My target is a mean nearest-neighbour distance of 2.215 Å for ZrNb4C2N3 (R3m), with a tolerance of 0.001 Å. I vary the biaxial strain in the (0001) plane and calculate each setting with PBEsol in VASP 6.6.1. For this question I am limited to the settings -1.6, -0.8, 0, +0.8 and +1.6 %, and I cannot place runs between them.

At 0 % I get 2.202 Å. The value so far was too low. Since stretching a crystal usually moves its atoms apart, I moved to +1.6 %, on the side this points to, and obtained 2.215 Å. That is close enough to the target of 2.215 Å, and the search ends here.